### The band gap of crystals that contain sodium: locating a match

Among 13 crystals that contain sodium, which one has a band gap of 5.70 eV (within 0.20 eV)? We compute candidates singly with GLLB-SC in GPAW 26.7.0. The structures come from a prior relaxation with PBE. The candidates and their known mean atomic masses:

| candidate | mean atomic mass (u) |
|---|---|
| Na3HF2 (C2/m) | 18.0 |
| NaInGeS4 (P6_3) | 48.4 |
| NaBiS2 (R-3m) | 74.0 |
| NaAlO2 (R-3m) | 20.5 |
| NaYS2 (R-3m) | 44.0 |
| Na2Se (antifluorite) | 41.7 |
| NaC (I4_1/acd) | 17.5 |
| Na2TiWO6 (R3) | 37.4 |
| NaNbO3 (R3m) | 32.8 |
| Na2S (antifluorite) | 26.0 |
| Na2Te (antifluorite) | 57.9 |
| NaAuF4 (I4/mcm) | 49.3 |
| Na3Li3Sb2 (P3m1) | 41.7 |

Earlier results for crystals that contain sodium show that those with a higher mean atomic mass mostly have a smaller band gap. We use this to guide the choice. The first candidate is NaNbO3, and its band gap comes out as 4.64 eV. Too low, so we turn to a lower mean atomic mass and pick Na2S (26.0 u). The result is 5.60 eV. That matches the target 5.70 eV within the tolerance, and the search stops at this crystal after two runs.